The volume per atom of AlGa5Sb3N3 (Pm) is to be brought to 23.721 Å³, within 0.060 Å³, by adjusting the biaxial strain in the (010) plane. All runs use PBE in VASP. Only the settings -1, 0, +1 and +2 % are accessible to the calculations.

The run at 0 % returns 22.818 Å³. At this stage the result is too low. It is known that stretching a crystal usually gives it more volume. The search therefore moves to +1 %, where the value is 23.262 Å³.

On a linear estimate from the last two runs, about +2.0 % is required. The run at +2 %, closest to this, gives 23.696 Å³. This meets the target within the tolerance. The search concludes after three runs.